Target volume per atom: a search among crystals that contain oxygen

The question is which of 11 crystals that contain oxygen has a volume per atom of 22.83 Å³, within 0.60 Å³. We calculate the volume per atom one candidate at a time with PBE in VASP.

We already have the mean atomic mass for all candidates, as shown in the table.

\begin{tabular}{lr}
\hline
candidate & mean atomic mass (u) \\
\hline
AlO2 (P6\_422) & 20 \\
BeCdO2 (P3\_121) & 38 \\
SnBi3O (Pm-3m) & 152 \\
SmInO (P6\_3mc) & 94 \\
In2Ge2O7 (C2/m) & 44 \\
B3O2 (Cm) & 13 \\
Ca5O (I4/mmm) & 36 \\
ScGaO (P4/nmm) & 44 \\
AlO4 (F-43m) & 18 \\
SnBiO2 (P-4m2) & 90 \\
InCdS3O4 (P-43m) & 43 \\
\hline
\end{tabular}

For crystals that contain oxygen, earlier results point to a trend: the mean atomic mass and the volume per atom mostly rise together. So a higher mean atomic mass suggests a larger volume per atom, and we pick accordingly.

1. Our first run is on AlO2, which gives 10.16 Å³.
2. Too low. Next is SnBiO2, whose mean atomic mass is higher at 90 u, and it gives 21.21 Å³.
3. A straight line through the last two results puts the target at a mean atomic mass of about 100 u. Of the crystals left, SmInO comes nearest, at 94 u, and it gives 23.20 Å³.

The search is done, since this crystal is the match. Total: three runs.